## Adjusting thickness of a film with (111) faces to reach a target minimum direct gap in K2PdCl6 (Fm-3m)

At which thickness of a film with (111) faces does the minimum direct gap of K2PdCl6 (Fm-3m) reach 2.449 eV, within 0.010 eV? We answer this with calculations using HSE06@PBE in GPAW. Before these calculations, the structures had been relaxed with PBE, which is a different method. Runs can be done at 5.7, 11.5, 17.2 and 23 Å, and at no other setting.

At 5.7 Å, the first run gives 2.743 eV.

The result of the first run, made at the edge of the range of settings, was above the target. This leaves settings on one side only. Of these, 11.5 Å is run next, with the result 2.551 eV.

The target is not yet reached, but the direction is correct. The next setting is 17.2 Å, which gives 2.479 eV.

The last step went the right way but not far enough. The next run is further on, at 23 Å. It gives 2.443 eV.

This result is within the tolerance, and the search ends after four runs.